Goal: find among 8 crystals of space group I-4m2 that contain molybdenum a crystal whose elastic constant C13 is 177.55 GPa, within 6.00 GPa. Each candidate was calculated separately with PET-OMat-S in UPET 0.3.1. Each candidate's formation energy had been calculated earlier. These values are given below.

| candidate | formation energy (eV/atom) |
|---|---|
| Ti2Mo2CN | -0.6232 |
| CoCuRhMo | 0.0835 |
| VMoC | -0.2447 |
| CsFeMoP2 | -0.3954 |
| Y2MoGeS8 | -1.0099 |
| TiMoC | -0.4144 |
| CoNiCuMo | 0.1152 |
| CrMoC | 0.0083 |

The choice followed earlier results for crystals of space group I-4m2 that contain molybdenum, in which a higher formation energy was mostly accompanied by a higher elastic constant C13.

We started with CrMoC, which gave 106.08 GPa. Too low. The next candidate, CoNiCuMo, had a higher formation energy of 0.1152 eV/atom and came out at 174.57 GPa. So this was the crystal in question, found after two runs.